**The biaxial strain in the (10-10) plane at which Al4C3 (R-3m) reaches a chosen band gap**

The band gap of Al4C3 (R-3m) depends on the biaxial strain in the (10-10) plane, and the task is to find the setting at which it equals 0.844 eV within 0.020 eV. All calculations use PBEsol in VASP. Only the settings -3, -2, -1 and 0 % are available for the runs.

As a starting point, a run at 0 % yields 1.239 eV.

With the first run at an extreme setting and its value too high, all remaining choices lay on one side. Of these, -1 % was taken next. Its result was 1.132 eV.

By a linear estimate from the two most recent runs, the target lies at about -3.7 %. The calculation at the nearest available setting, -3 %, gives 0.846 eV.

The value now agrees with the target of 0.844 eV within the tolerance, and the search is complete after three runs.

All runs described in this section appear in the following table, listed in the sequence in which they were made.

```
strain (%)  band gap (eV)
0                   1.239
-1                  1.132
-3                  0.846
```